This section determines the biaxial strain in the (0001) plane at which the volume per atom of ZnSiN2 (R3m) equals 10.59 Å³ to within 0.04 Å³, using LDA calculations in SIESTA 5.4.2. Within the present scheme, calculations are possible exclusively at -2.4, -1.2, 0, +1.2 and +2.4 %.

The search begins at 0 %, where the value is 10.23 Å³. The current value is too low. It is known that stretching a crystal usually gives it more volume. The search therefore moves to +2.4 %, which yields 10.60 Å³. With this result inside the tolerance, the search ends.